The question addressed was which of 14 crystals that contain silicon would have a minimum direct gap of 5.2 eV with a tolerance of 0.2 eV. Calculations with TPSS in VASP were performed on one candidate at a time. The atomic positions and cell shapes were taken from an earlier relaxation with PBEsol.

The following table gives the mean atomic mass of each candidate, which was known before the search began.

```
candidate    structure  mean atomic mass (u)
HfSi5N8            I-4                  30.8
Si7Ge5            P3m1                  46.6
SiO2            rutile                  20.0
ZrHf2SiO8        I-4m2                  50.4
SiO2          P4_2/mnm                  20.0
Mg2SiO4         spinel                  20.1
SiSn       zinc blende                  73.4
SiSn          P6_3/mmc                  73.4
Si4Ge             R-3m                  37.0
Si3Ge5            Pmm2                  55.9
SnSiO4          Pmn2_1                  35.1
SiO2            I4/mmm                  20.0
ZrSiO4           P-6m2                  30.6
TiSi3O8             P3                  21.7
```

Among crystals that contain silicon, a higher mean atomic mass had been found mostly to go with a smaller minimum direct gap in earlier results. The search made use of this trend.

TiSi3O8 was calculated first, and its minimum direct gap was found to be 4.5 eV.

As the value fell short of the target, the next candidate was SiO2 (rutile), whose mean atomic mass was lower at 20.0 u. The result was 5.6 eV.

As the value exceeded the target, the next candidate was Mg2SiO4, whose mean atomic mass was higher at 20.1 u. The result was 5.1 eV.

This crystal satisfied the requirement of 5.2 eV, and the search closed after three runs.